# A search through crystals with the rock-salt structure for a given lattice parameter a

Which of 11 crystals with the rock-salt structure has a lattice parameter a of 6.60 Å, within 0.07 Å? We calculate the lattice parameter a for one candidate at a time. Each run uses PW91 in Quantum ESPRESSO 7.5.

The mean atomic mass is already known for each candidate. The table lists it.

```
candidate  mean atomic mass (u)
TaN                       97.48
YSe                       83.94
TiC                       29.94
ScS                       38.51
LiBr                      43.42
InTe                     121.21
YSb                      105.33
AgCl                      71.66
AgF                       63.43
PbTe                     167.40
ZrN                       52.62
```

The choice is guided by earlier results for crystals with the rock-salt structure. In those, the mean atomic mass and the lattice parameter a mostly increase together. A higher mean atomic mass therefore points to a larger lattice parameter a. First comes InTe. The calculated lattice parameter a is 6.28 Å. Too low. We move to a higher mean atomic mass and choose PbTe (167.40 u). The result is 6.56 Å. The tolerance is met. We have found the crystal we were looking for.